Target: a maximum zone-centre phonon frequency without LO shift of 3187.56 cm⁻¹ for H3C8N2O2 (P2_1), with a tolerance of 5.00 cm⁻¹. We vary the pressure and calculate each case with PET-OMAD-S+D3(BJ) in UPET 0.3.1. The available runs are at 0, 1.5, 3, 4.5 and 6 GPa only.

The first calculation is at 0 GPa, and it gives 3157.31 cm⁻¹.

The first run used a setting at the end of the range. Its result was too low. Only settings on one side remain. The next run uses 1.5 GPa. It gives 3190.84 cm⁻¹.

This is close enough to 3187.56 cm⁻¹, within the tolerance. The search ends after two runs.

An interpolation between the runs puts the exact target, 3187.56 cm⁻¹, near 1.35 GPa.